### Tuning the density of Ti3Ta5C4 (P3m1) by biaxial strain in the (0001) plane

We looked for the biaxial strain in the (0001) plane at which Ti3Ta5C4 (P3m1) has a density of 11.814 g/cm³, to within 0.030 g/cm³, using r2SCAN in VASP. The possible settings were -3, -2, -1 and 0 %, and runs were restricted to these.

The first run, at 0 %, gave 11.281 g/cm³. Because stretching a crystal usually lowers its density and the last result was too low, the next setting followed directly: −2 %. Its run gave 11.620 g/cm³.

The last two runs, joined by a straight line, pointed to about −3.1 %. The next run was at −3 %, the nearest available setting, and gave 11.796 g/cm³. This was close enough to 11.814 g/cm³, which ended the search after three runs.